# Ti3Cr3S (Cm): solving for the biaxial strain in the (010) plane at a wanted mean nearest-neighbour distance

Question: at what biaxial strain in the (010) plane does the mean nearest-neighbour distance of Ti3Cr3S (Cm) reach 2.326 Å, within 0.001 Å? I answered this with PET-MAD-S 1.6 calculations in UPET. Only 0, +0.8, +1.6 and +2.4 % can be run, and nothing in between.

The initial calculation at 0 % gives 2.302 Å. The last value is too low, and stretching a crystal usually moves its atoms apart. The next setting is therefore +0.8 %, with a result of 2.310 Å. A straight line through the last two runs hits the target at about +2.40 %. The nearest available setting is +2.4 %, which gives 2.327 Å. That is close enough to 2.326 Å to be within the tolerance, so no further runs are needed.